The aim is to find a crystal among 11 crystals that contain caesium whose refractive index is 1.85, accurate to 0.02. Candidates are run one at a time with PBEsol in VASP 6.6.1. We already have the minimum direct gaps of all the candidates from earlier work:

| candidate | minimum direct gap (eV) |
|---|---|
| CsZnBr3 (P6_3/mmc) | 3.241 |
| CsAu2Br3 (Cmcm) | 1.427 |
| CsH (rock salt) | 2.048 |
| CsRbGe2Cl6 (Pm) | 3.615 |
| CsMo2BO8 (P-3m1) | 3.465 |
| Cs2GeCl6 (Fm-3m) | 2.177 |
| Cs2BrCl (R-3m) | 4.500 |
| CsNaMgSe2 (P-4m2) | 1.619 |
| Cs2NaInCl6 (Fm-3m) | 3.090 |
| Cs3As5O9 (P31m) | 3.135 |
| Cs2SnBr4Cl2 (I4/mmm) | 1.437 |

Previous results for crystals that contain caesium point to a trend: a larger minimum direct gap mostly comes with a lower refractive index. The search follows this trend. For CsH, the first candidate, the calculated refractive index is 1.82. The value falls short of the target, which points to a smaller minimum direct gap. The next candidate is Cs2SnBr4Cl2, with 1.437 eV, giving 1.84. That makes this the crystal we were after, and the search is complete.